The search covers 12 crystals of the Cu3Au type, looking for a minimum optical phonon frequency of 61 cm⁻¹ with a tolerance of 7 cm⁻¹. Each candidate is calculated separately with PBEsol in GPAW. Each candidate comes with a known mean atomic mass, listed here.

| candidate | mean atomic mass (u) |
|---|---|
| YNi3 | 66 |
| MnNi3 | 58 |
| InFe3 | 71 |
| TiPd3 | 92 |
| Li3Cu | 21 |
| Sc3Zn | 50 |
| AlFe3 | 49 |
| AlIr3 | 151 |
| NaBi3 | 162 |
| TiAl3 | 32 |
| Ti3Cu | 52 |
| GaFe3 | 59 |

The choice is guided by earlier results for crystals of the Cu3Au type: in these, a higher mean atomic mass mostly comes with a lower minimum optical phonon frequency.

1. The search opens with MnNi3, at 224 cm⁻¹.
2. The next candidate, AlIr3, has a higher mean atomic mass of 151 u, chosen because the last result was too high. Its result is 100 cm⁻¹.
3. A value that is too high calls for a higher mean atomic mass, so NaBi3, whose mean atomic mass is 162 u, is calculated next, giving 42 cm⁻¹.

The results so far, read with the rule that directed the search, narrow the mean atomic mass of the wanted crystal to the range from 151 u to 162 u. No candidate not yet computed falls within it, so the search ends here after three runs. The best approach to the target of 61 cm⁻¹ was 42 cm⁻¹, obtained for NaBi3.